At which pressure does the density of NaS (P-62m) come to 2.131 g/cm³, within 0.007 g/cm³? This is determined from PBE+D3 calculations carried out in Quantum ESPRESSO. Only the settings 0, 0.5, 1 and 2 GPa are accessible to the calculations.

The first run, at 0 GPa, gives 2.062 g/cm³. The current value is too low. It is known that pressure raises the density. The search therefore moves to 0.5 GPa, which yields 2.099 g/cm³. A straight line through the last two runs reaches the target at about 0.93 GPa. The nearest available setting, 1 GPa, gives 2.133 g/cm³. The target, 2.131 g/cm³, is thus reached within the tolerance after three runs.

All runs discussed in this section are summarised in the table below, in the order of execution.

\begin{tabular}{lr}
\hline
pressure (GPa) & density (g/cm³) \\
\hline
0 & 2.062 \\
0.5 & 2.099 \\
1 & 2.133 \\
\hline
\end{tabular}